This entry records a search for the share of Cd replaced by Zn at which CdTe (zinc blende) attains a Grüneisen parameter of 0.712 to within 0.020, using PBEsol in VASP 6.6.1. Calculations for this entry are available only at 0, 25, 50, 75 and 100 %.

At 100 %, the starting point, the calculation yields 0.876.

Too high at the extreme setting, so the next run moves inward. At 50 % the result is 0.725. The target of 0.712 is met at 50 %, where the value is 0.725, after two runs in total.